This experiment searches 12 crystals of two elements for a minimum direct gap of 3.3 eV, allowing 0.2 eV either way. Each candidate is calculated separately with vdW-DF-C09, using SIESTA 5.4.2. The geometries come from a prior relaxation with PBE, a method other than the one used for the properties.

Known values of the mean atomic mass for the candidates are as follows.

| candidate | structure | mean atomic mass (u) |
|---|---|---|
| BP | zinc blende | 20.89 |
| SiC | R3m | 20.05 |
| SiO2 | P3_221 | 20.03 |
| SiO2 | P6_222 | 20.03 |
| Cs2S3 | Cmc2_1 | 72.40 |
| SiC | zinc blende | 20.05 |
| SiO2 | I4_1/amd | 20.03 |
| HfO2 | rutile | 70.16 |
| SiC | wurtzite | 20.05 |
| SiO2 | C222_1 | 20.03 |
| Cu2O | Pn-3m | 47.70 |
| Ga2O3 | R-3c | 37.49 |

For crystals of two elements, earlier results suggest that the mean atomic mass and the minimum direct gap mostly move in opposite directions. Candidates with a higher mean atomic mass are therefore expected to have a smaller minimum direct gap.

1. Starting with SiC (zinc blende), the calculated minimum direct gap is 4.5 eV.
2. Because the last result exceeds the target, Ga2O3 is taken next for its higher mean atomic mass of 37.49 u. Its result is 2.5 eV.
3. The result lies below the target, which points to a lower mean atomic mass. The next candidate is BP, with 20.89 u, and it gives 3.4 eV.

That is within the tolerance, so this is the crystal the search was meant to find.